## Which of the crystals that contain titanium has the wanted mean nearest-neighbour distance?

Here the question is which of 13 crystals that contain titanium reaches a mean nearest-neighbour distance of 2.750 Å, within 0.040 Å. The candidates are calculated with r2SCAN+rVV10 in VASP 6.6.1, one at a time.

The mean atomic mass is already known for every candidate and is listed in the table below.

```
candidate           mean atomic mass (u)
TiZn3 (Cu3Au type)                    61
TiRh7 (Fm-3m)                         96
TiSe5 (Cmcm)                          74
HfTiNbN3 (P3m1)                       60
HfTiSe4 (P-3m1)                       90
Ti2VMoSi8 (C222)                      39
Ti3Al (P6_3/mmc)                      43
Zr2TiSe4S2 (P-3m1)                    68
MgTiO3 (R3m)                          24
TiNbRu2 (Heusler)                     86
Ti2Nb2MoC5 (R-3m)                     44
TiTe2 (P6_3mc)                       101
TiWO5 (I4mm)                          45
```

Earlier results for crystals that contain titanium show that those with a higher mean atomic mass mostly have a larger mean nearest-neighbour distance, and this guides the choice of candidates. First we calculate MgTiO3 and obtain 1.872 Å. Below the target: a higher mean atomic mass is needed, and HfTiSe4, at 90 u, gives 2.612 Å. As the value falls short of the target, a crystal with a higher mean atomic mass is chosen next. This is TiTe2, at 101 u, and the result is 2.769 Å. This crystal therefore meets the target, and the search stops after three runs.